# Selecting among crystals that contain tantalum by formation energy

The question here is which of 11 crystals that contain tantalum has a formation energy of -1.8502 eV/atom, within 0.0700 eV/atom, with the formation energy calculated for one candidate at a time at the LDA level in Quantum ESPRESSO. For each of the candidates, the mean nearest-neighbour distance has already been calculated in earlier work, and these values are collected in the table below.

| candidate | structure | mean nearest-neighbour distance (Å) |
|---|---|---|
| TaAl3 | I4/mmm | 2.6831 |
| Ta2NbN3 | P-6 | 2.0617 |
| TaMo | Cmmm | 2.7182 |
| TaPd2 | Immm | 2.7448 |
| TaWSeS3 | P3m1 | 2.4360 |
| TaMoO4 | P-42_1m | 1.9722 |
| TaVS5 | Pm | 2.2687 |
| TaC | rock salt | 2.2069 |
| TaNbW2Mo2 | Aem2 | 2.6951 |
| Ta3C2 | R3m | 2.1460 |
| Ti2Ta2P3N | I4/mmm | 2.2549 |

Among crystals that contain tantalum, earlier results indicate that a larger mean nearest-neighbour distance mostly goes together with a higher formation energy, which served as a guide in selecting the next candidate.

The search starts with TaAl3, for which the calculation gives -0.3345 eV/atom.

Too high a result leads next to Ta3C2, whose mean nearest-neighbour distance of 2.1460 Å is smaller, and the calculation gives -0.6038 eV/atom.

As the result exceeds the target, the search turns to a crystal with a smaller mean nearest-neighbour distance, namely TaMoO4 (1.9722 Å), and obtains -2.6592 eV/atom.

A straight line through the last two results puts the target at a mean nearest-neighbour distance of about 2.0406 Å. Of the remaining candidates, Ta2NbN3 comes nearest with 2.0617 Å, and it gives -1.5724 eV/atom.

Taken together, the results obtained so far and the rule that guided the search place the desired crystal at a mean nearest-neighbour distance between 1.9722 Å and 2.0617 Å, yet none of the untried candidates falls within that window. The closest value came from Ta2NbN3, at -1.5724 eV/atom.